We look for the biaxial strain in the (001) plane at which Ti3Pt3SiGe2 (I-4m2) has a volume per atom of 17.48 Å³, within 0.03 Å³. All runs use PET-OMAD-S in UPET. Runs are possible only at 0, +1.5, +3 and +4.5 %.

We start at 0 % and obtain 17.04 Å³. So far the result is too low, and stretching a crystal usually gives it more volume. The search therefore moves to +3 %, giving 17.48 Å³. This is within tolerance of the target, so the search ends.